We have 10 crystals of three elements, and we want the one whose minimum direct gap comes to 0.4 eV, give or take 0.1 eV. Each candidate gets its own LDA calculation in VASP. One thing to keep in mind is that the structures were relaxed with r2SCAN before these calculations were done. Here is the mean atomic mass of each candidate, known before the search starts.

| candidate | structure | mean atomic mass (u) |
|---|---|---|
| MgHg2S3 | Imm2 | 86.9 |
| NaSbO3 | R-3 | 38.5 |
| YTa3O9 | Pnma | 59.7 |
| La2Ti2O7 | Fd-3m | 44.1 |
| NaMgF3 | Pnma | 20.9 |
| HfSnO4 | Cm | 60.2 |
| TlAgTe | Pnma | 146.6 |
| Y3Si6N11 | P4bm | 29.5 |
| Ga4In3P7 | R3m | 60.0 |
| K4CdP2 | R-3m | 47.2 |

We can use a trend from earlier results: among crystals of three elements, when the mean atomic mass goes up, the minimum direct gap mostly goes down. So when the minimum direct gap should be smaller, we pick a candidate whose mean atomic mass is higher.

We begin with Y3Si6N11. The calculation gives 3.0 eV.

Too high. MgHg2S3, whose mean atomic mass is 86.9 u, is higher in mean atomic mass and gives 0.4 eV.

That settles it: this is the crystal we were looking for, found after two runs.